### Search among crystals of space group Cm that contain nitrogen for a given effective hole mass

Among 12 crystals of space group Cm that contain nitrogen, which one reaches an effective hole mass of 0.41 mₑ within 0.05 mₑ? PBEsol calculations in Quantum ESPRESSO 7.5 test one candidate at a time. Each candidate's band gap, as found in earlier calculations, appears in the table below.

| candidate | band gap (eV) |
|---|---|
| Sc2AlInN4 | 1.3 |
| Sc3Al2GaN6 | 2.5 |
| ScAl2B5N8 | 2.2 |
| Y2Sc2AlN5 | 0.4 |
| YSc3Ga2N6 | 2.0 |
| YSc4AlGaN7 | 0.3 |
| Y2Sc2GaN5 | 0.6 |
| Hf2Si3GeN8 | 1.9 |
| YAlGaInN4 | 1.2 |
| AsP2N5 | 2.4 |
| YSc3B2N6 | 2.1 |
| Y2Sc2InN5 | 1.0 |

The search is guided by a trend seen in earlier results for crystals of space group Cm that contain nitrogen: where the band gap is larger, the effective hole mass is mostly larger as well.

First comes YSc3B2N6. Its effective hole mass is 1.50 mₑ. Since the value lies above the target, Y2Sc2GaN5 is chosen next for its smaller band gap of 0.6 eV. It yields 0.63 mₑ. To lower the result, a crystal with a smaller band gap is taken: YSc4AlGaN7 (0.3 eV). Its result is 0.44 mₑ. The result lies within the tolerance, so this crystal is the one sought. The search took three runs.